The question is what share of Sc replaced by Y brings the transverse speed of sound of ScN (rock salt) to 5.2 km/s, give or take 0.1 km/s. It is settled by PBEsol calculations in VASP. The choice is restricted to 0, 25, 50, 75 and 100 %.

The search begins at 0 %, which gives 6.2 km/s. 25 % comes next and gives 5.6 km/s. The opening run, made at the end of the range, came out too high, which left only one direction to search. A straight line through the two latest points meets the target at roughly 42 %. Next is 50 %, the nearest available, giving 5.2 km/s. This lies close enough to the target of 5.2 km/s, and the search stops after three runs.